Question: which of 8 films with (100) faces that contain nitrogen reaches a minimum direct gap of 1.08 eV, to within 0.07 eV? Candidates are run one after another with PBE in GPAW 26.7.0. Here is the mean nearest-neighbour distance for each candidate, taken from earlier calculations.

```
candidate     crystal structure    film  mean nearest-neighbour distance (Å)
HfNF(100)                Pmn2_1   6.6 Å                               2.0016
AlB2N3(100)                Imm2   8.2 Å                               1.5862
MgSiN2(100)              Pna2_1  13.3 Å                               1.8040
ScAlN2(100)                C2/m  19.7 Å                               2.0927
Si2GeN4(100)             P2_1/m  13.5 Å                               1.7484
SiGeN2O(100)               P2_1  14.5 Å                               1.7053
YScAlN3(100)               C2/m   9.6 Å                               2.0310
In2AsN(100)              Pmn2_1   5.8 Å                               2.2564
```

For films with (100) faces that contain nitrogen, earlier results point to a rule: a larger mean nearest-neighbour distance usually means a smaller minimum direct gap. That guides the choice of candidates.

First up is Si2GeN4(100). Its minimum direct gap comes out at 1.62 eV. The result is above the target, so the next candidate should have a larger mean nearest-neighbour distance. MgSiN2(100), with 1.8040 Å, comes out at 2.28 eV. The rule of thumb fails for MgSiN2(100), whose result is further from the target. So the mean nearest-neighbour distance alone isn't enough, and the search continues. Since that is too high, we pick ScAlN2(100), whose mean nearest-neighbour distance is larger at 2.0927 Å. Its result is 1.04 eV. That fits, so the search stops with this crystal.